The aim is to find the share of B replaced by Ga that brings the Young's modulus of BN (zinc blende) to 435.30 GPa within 30.00 GPa, using r2SCAN calculations performed in VASP. The available runs are restricted to the settings 0, 25, 50, 75 and 100 %.

A first calculation at 100 % gives 287.13 GPa. Because the initial run was made at the extreme setting and its value was too low, the search could continue in one direction only. At 50 % the value is 452.00 GPa. This lies within the tolerance, and the search is complete after two runs. The setting for exactly 435.30 GPa, interpolated between the runs, is about 55.1 %.